# Selection of crystals that contain arsenic by band gap

Starting from 10 crystals that contain arsenic, candidates were calculated one by one with r2SCAN in VASP 6.6.1 to find one with a band gap of 0.88 eV, within 0.05 eV. The crystal structures had been relaxed with PBEsol before these calculations.

The mean atomic mass of every candidate was already known and is listed below.

| candidate | structure | mean atomic mass (u) |
|---|---|---|
| CaCd2As2 | P-3m1 | 83 |
| YScAl2As4 | R-3m | 61 |
| B5Sb2AsN2 | C2 | 40 |
| Ga4SbAsP2 | Cm | 67 |
| Au5As | R32 | 177 |
| Al5SbAs3P | Cm | 51 |
| Ga2In2SbAs3 | R3m | 89 |
| Sc2AsN | P3m1 | 45 |
| SrLiMnAs2 | I-4m2 | 60 |
| Li2AuAsSe4 | P-42m | 75 |

For crystals that contain arsenic, earlier results indicated that the band gap is mostly smaller where the mean atomic mass is higher. This was used to pick candidates. Al5SbAs3P was taken as the first candidate. Its band gap was 1.26 eV. This was too high, so a crystal with a higher mean atomic mass came next: CaCd2As2, with a mean atomic mass of 83 u. It gave 0.87 eV. This was the crystal that had been looked for, and the search ended after two runs.